# How the biaxial strain in the (001) plane controls the density of BaCaMg4As4 (P2/m)

We want the biaxial strain in the (001) plane at which BaCaMg4As4 (P2/m) has a density of 3.888 g/cm³, give or take 0.007 g/cm³. To find it we run PBEsol calculations with Quantum ESPRESSO 7.5. We're limited here, because the only settings available for a run are -2.4, -1.6, -0.8 and 0 %.

We start at 0 %, which gives 3.842 g/cm³.

The value so far is too low, and since stretching a crystal usually lowers its density, the next setting to try is −0.8 %, which gives 3.885 g/cm³.

That result is within the tolerance, and the search ends.